This part records a search among 10 crystals of space group P-4m2 that contain selenium for a mean nearest-neighbour distance of 2.716 Å, within 0.020 Å. Each candidate was calculated on its own with PET-MAD-S 1.6+D3(BJ) in UPET.

Here are the candidates with their mean atomic mass, which I had before the search.

```
candidate  mean atomic mass (u)
Zn2SeS                     60.4
Hg2TeSe                   151.9
Mg2SeS                     39.9
Be2TeSe                    56.1
ZrHfSe4                    97.6
Be2SeS                     32.3
Zn2TeSe                    84.3
Hg2SeS                    128.1
Cd2TeSe                   107.8
Cd2SeS                     84.0
```

Among crystals of space group P-4m2 that contain selenium, the earlier calculations mostly pair a higher mean atomic mass with a larger mean nearest-neighbour distance. I applied this rule only to crystals of space group P-4m2 that contain selenium when choosing the next candidate. First I calculated Hg2SeS and got 2.591 Å. The value lies below the target, so I went on to Hg2TeSe, whose mean atomic mass is higher (151.9 u). It gave 2.723 Å. With this result within the tolerance, the search is over after two runs, and this is the crystal I was after.